## Selecting from crystals that contain arsenic by minimum direct gap

Search over 9 crystals that contain arsenic for a minimum direct gap of 2.304 eV, within 0.050 eV. One HSE06 calculation per candidate, run in the unnamed plane-wave code. Structures were relaxed beforehand with r2SCAN. Candidates with their known mean atomic mass:

\begin{tabular}{lrr}
\hline
candidate & structure & mean atomic mass (u) \\
\hline
B3SbAsP & P3m1 & 43.35 \\
AlB4As2P3 & R3m & 31.30 \\
Ga2In3As5 & R3m & 85.85 \\
Ga2B3As5 & R3m & 54.65 \\
AuSnAs & C2 & 130.20 \\
AlGa4As2P3 & R3m & 54.86 \\
CuSiAsS & R3m & 49.65 \\
GaBAs2 & R3m & 57.59 \\
Ga5InAs6 & P3m1 & 76.08 \\
\hline
\end{tabular}

Among crystals that contain arsenic, a higher mean atomic mass has mostly gone with a smaller minimum direct gap in earlier results. The search uses this to pick candidates. The first candidate is GaBAs2. Its minimum direct gap comes out as 1.084 eV. The result is too low. Moving to a lower mean atomic mass, AlB4As2P3 at 31.30 u gives 2.337 eV. That is within the tolerance around the target of 2.304 eV, so this crystal is the answer. The search took two runs.